### Finding the biaxial strain in the (001) plane that gives HfWO4 (P4/nmm) a chosen density

Let us ask at what biaxial strain in the (001) plane the density of HfWO4 (P4/nmm) equals 11.075 g/cm³, allowing a tolerance of 0.030 g/cm³. The answer comes from calculations with PET-OMat-S, made in UPET. We are restricted to the settings -1, 0, +1 and +2 %, since these are the only ones for which calculations can be run.

A first calculation at 0 % yields 10.915 g/cm³.

The value so far is too low. Since stretching a crystal usually lowers its density, the next setting lies on the side that corrects this, and it is −1 %. It gives 11.086 g/cm³. The result meets the target of 11.075 g/cm³ within the tolerance, which ends the search after two runs.